### The biaxial strain in the (0001) plane at which BN (P6_3/mmc) reaches a chosen volume per atom

We look for the biaxial strain in the (0001) plane that brings the volume per atom of BN (P6_3/mmc) to 9.07 Å³, allowing a deviation of 0.03 Å³. The runs are LDA calculations carried out in CP2K. Here the available settings are -1.5, -0.75, 0, +0.75 and +1.5 %, and results exist for no others.

The first run, at 0 %, gives 8.78 Å³. We know that stretching a crystal usually gives it more volume. With the value so far too low, this tells us to continue with +0.75 %, and that run yields 8.93 Å³. Taking the last two runs as points on a straight line puts the target at roughly +1.45 %. Running at +1.5 %, as near to that as the settings allow, gives 9.07 Å³. That is close enough to the target, and the search is complete after three runs.